The aim is to find the biaxial strain in the (001) plane at which the volume per atom of NbP (I4_1md) reaches 15.531 Å³, to within 0.020 Å³. This is determined from calculations with PBE in Quantum ESPRESSO 7.5. Calculations are available only at -3, -2, -1 and 0 %.

Starting at 0 %, the result is 16.014 Å³. At this stage the result is too high. It is known that stretching a crystal usually gives it more volume, so the search moved to −1 %, which gave 15.837 Å³. A straight line through the last two runs reaches the target at about −2.7 %. The nearest available setting is −3 %, which gives 15.530 Å³. This meets the target within the tolerance, so the search is complete after three runs.

Each calculation mentioned above appears in the following table, ordered as it was run.

```json
[
  {"strain (%)": 0, "volume per atom (Å³)": 16.014},
  {"strain (%)": -1, "volume per atom (Å³)": 15.837},
  {"strain (%)": -3, "volume per atom (Å³)": 15.530}
]
```